Target: volume per atom of TiNbCo6 (P4/mmm) equal to 11.685 Å³ within 0.010 Å³, varying biaxial strain in the (001) plane. Method PET-OMat-S, code UPET. Only -1.5, -0.75, 0, +0.75 and +1.5 % can be run, and nothing in between.

A first run at 0 % yields 11.759 Å³. The last value is too high, and stretching a crystal usually gives it more volume. The next setting is therefore -1.5 %, with a result of 11.608 Å³. From a linear estimate the target lies at about -0.74 %, so next is -0.75 %, the closest available. It gives 11.684 Å³. This is on target: 11.684 Å³ at -0.75 %. Total: three runs.